This search looks for the biaxial strain in the (001) plane that gives GaP (zinc blende) a mean nearest-neighbour distance of 2.340 Å, within 0.001 Å. All runs use PBEsol+D3(BJ) in GPAW 26.7.0. The available settings are -3, -2, -1 and 0 %. No others can be run.

The search starts at -3 %, which gives 2.332 Å. The result is too low. From physics, stretching a crystal usually moves its atoms apart. That points to -1 % as the next setting. -1 % gives 2.348 Å. By a straight line through the last two results, the target lies near -2.0 %. -2 % is the closest setting available. It yields 2.340 Å. The value is within the tolerance. The target was 2.340 Å. Runs made: three runs.

Below is the full list of runs, kept in the order they were made.

```
strain (%),mean nearest-neighbour distance (Å)
-3,2.332
-1,2.348
-2,2.340
```